# Screening of crystals with the spinel structure for band gap

Calculations with SCAN in VASP are used to search 10 crystals with the spinel structure for a band gap of 3.176 eV, within 0.100 eV. One candidate is calculated at a time. All crystal structures had been relaxed with PBE before the present calculations were made. For all candidates, the mean atomic mass is available in advance, as given in the following table.

```
candidate	mean atomic mass (u)
In2CdO4	58.0
CuRh2S4	56.8
CdAl2O4	32.9
AlCd2O4	45.1
Ga2CdO4	45.1
Mn2ZnTe4	98.0
Sc2CdO4	38.0
CdFe2O4	41.2
GeFe2O4	35.5
CuIr2S4	82.3
```

Among crystals with the spinel structure, a higher mean atomic mass has in earlier results mostly gone with a smaller band gap. The choice of candidates is guided accordingly. The search begins with CuRh2S4. Its band gap is calculated as 0.000 eV. To raise the result, the next crystal has a lower mean atomic mass: CdAl2O4, at 32.9 u. Its calculation gives 3.166 eV. This crystal meets the target of 3.176 eV within the tolerance and is the one sought.